Matching a target band gap among crystals that contain oxygen

The question is which of the 11 crystals that contain oxygen reaches a band gap of 2.48 eV within 0.10 eV. Each candidate gets its own calculation with MS-PBEl in VASP. The formation energy of each candidate is known from earlier calculations. The table lists it.

| candidate | structure | formation energy (eV/atom) |
|---|---|---|
| Sr2CuAuO4 | C2/m | -1.54 |
| YAuO2 | P6_3/mmc | -2.22 |
| LaAgO3 | cubic perovskite | -1.48 |
| CaGaAsO | P6_3mc | -1.61 |
| ZrSnO4 | I4_1/a | -2.43 |
| CaAlAsO | P6_3mc | -1.88 |
| CaInAsO | P6_3mc | -1.42 |
| InWO4 | Cmmm | -1.64 |
| Li3Al2GaO6 | Cm | -2.25 |
| SrMoTeO6 | P312 | -1.85 |
| LaAuO3 | cubic perovskite | -1.34 |

Earlier results on crystals that contain oxygen give a trend. Where the formation energy is higher, the band gap is mostly smaller. The choice of candidate follows it.

The search starts with ZrSnO4, whose band gap is 3.44 eV.

The value is too high. So the next pick is YAuO2, whose formation energy is higher, at -2.22 eV/atom. It gives 2.80 eV.

The result lies above the target. Next is CaAlAsO, with a higher formation energy of -1.88 eV/atom. It gives 2.47 eV.

Its value meets the target of 2.48 eV. This is the crystal that was looked for.